## Finding the biaxial strain in the (001) plane that gives MgZnS2 (P-4m2) a prescribed mean nearest-neighbour distance

The question to be answered is at which biaxial strain in the (001) plane the mean nearest-neighbour distance of MgZnS2 (P-4m2) reaches 2.378 Å, within 0.001 Å. It is answered by calculations with vdW-DF3-opt2 in Quantum ESPRESSO. It is assumed that runs are possible at -0.75, 0, +0.75 and +1.5 % and at no other settings.

The search is begun at 0 %, where 2.373 Å is found.

The next setting is fixed by the observation that stretching a crystal usually moves its atoms apart. As the present value is too low, the run is made at +1.5 %. It gives 2.383 Å.

If the last two points are joined by a straight line, the target is met at roughly +0.75 %. At +0.75 %, the nearest setting that can be used, the result is 2.378 Å.

This is within the tolerance, and the search is ended.

The runs are collected in the following table, in the order in which they were made.

| strain (%) | mean nearest-neighbour distance (Å) |
|---|---|
| 0 | 2.373 |
| 1.5 | 2.383 |
| 0.75 | 2.378 |